**Finding the pressure that gives Ge2SiN4 (Cc) the wanted lattice parameter c**

This page tracks a search: what pressure brings the lattice parameter c of Ge2SiN4 (Cc) to 5.81 Å, to within 0.01 Å? The calculations use PBEsol in GPAW 26.7.0. The workflow accepts only 0, 4, 8 and 16 GPa as settings, so the answer has to come from this list.

We begin with 16 GPa, which gives 5.68 Å. So far the result is too low. We know that pressure usually shortens the lattice parameters, so the next run uses 8 GPa and gives 5.74 Å.

A straight line through the last two runs reaches the target at about -1.3 GPa. The nearest available setting is 0 GPa, which gives 5.81 Å. That is within the tolerance, so no further runs are needed.